Target: maximum zone-centre phonon frequency without LO shift of 104.80 cm⁻¹, tolerance 3.00 cm⁻¹. Candidates: 11 crystals of the CsCl type that contain cadmium. Method: PET-OMat-S. Program: UPET 0.3.1. Calculations are made one candidate at a time.

Table: volume per atom of each candidate, taken from earlier calculations.

```
candidate,volume per atom (Å³)
MgCd,21.70
ScCd,22.28
LaCd,30.52
CdCu,16.29
TmCd,25.30
CaCd,28.56
CdAg,19.52
BaCd,38.97
GdCd,27.19
YCd,26.40
CdAu,19.50
```

The choice is guided by earlier results for crystals of the CsCl type that contain cadmium: in these, the maximum zone-centre phonon frequency without LO shift is mostly lower where the volume per atom is larger.

Candidate 1: MgCd. Calculated maximum zone-centre phonon frequency without LO shift: 172.78 cm⁻¹. The value is too high. BaCd, with its larger volume per atom of 38.97 Å³, is calculated next and yields 80.25 cm⁻¹. Below target. Selecting a smaller volume per atom: LaCd, volume per atom 30.52 Å³, result 97.34 cm⁻¹. From a linear estimate, the target corresponds to a volume per atom near 26.83 Å³. GdCd, with 27.19 Å³, is the nearest remaining choice and gives 104.35 cm⁻¹. The search is complete: the crystal sought has been identified after four runs.